At which biaxial strain in the (001) plane does the maximum zone-centre phonon frequency without LO shift of Cd2HgS3 (I-4m2) come to 275 cm⁻¹, within 1 cm⁻¹? Runs with PET-OMat-S+D3(BJ) in UPET were made to find out. Runs were possible only at the following settings: -2, -1, 0, +1 and +2 %.

The search began at 0 %, which gave 280 cm⁻¹. Too high so far. One run alone could not show the direction, and a second was made at −1 %, with 284 cm⁻¹. A straight line through the last two runs reached the target at about +1.2 %. The nearest setting available, +1 %, gave 275 cm⁻¹. The value lay within the tolerance, which ended the search.